The task is to find the biaxial strain in the (0001) plane that gives C (P6_3/mmc) an in-plane stress of 5.8 GPa. The result may differ from the target by 1.0 GPa. Each run uses rev-vdW-DF2 in Quantum ESPRESSO 7.5. The available settings are limited to -1, -0.5, +0.5 and +1 %.

We begin with a run at +1 %. This gives 11.9 GPa.

The current value is too high. From physics, more stretching needs more tensile stress. The search therefore moves to +0.5 %. This run gives 6.1 GPa.

This value is close enough to 5.8 GPa. The search ends after two runs.